At what biaxial strain in the (0001) plane does the band gap of HfSnSe2S2 (P-3m1) come to 1.34 eV, within 0.01 eV? To find out, calculations were run with PBE0 in PySCF. The atomic positions and cell shapes were optimized in advance with another method, r2SCAN+D3(BJ). Calculations are available only at the settings -1.5, -1, -0.5 and 0 %.

The initial run is made at 0 % and gives 1.46 eV. First run: extreme setting, value too high. Only the settings on one side remain, so -0.5 % comes next. Result: 1.41 eV. A straight line fitted to the previous two runs crosses the target at about -1.20 %. The next calculation uses the closest available setting, -1 %, and yields 1.36 eV. A further step in the same direction is needed, as the target was not yet reached. At -1.5 %, the result is 1.30 eV. Although the target of 1.34 eV lies between the results for -1.5 % and -1 %, which are adjacent settings, neither result is within the tolerance. Of the two, -1 % comes closest, giving 1.36 eV. Interpolating linearly between them, the target would be reached at about -1.17 %.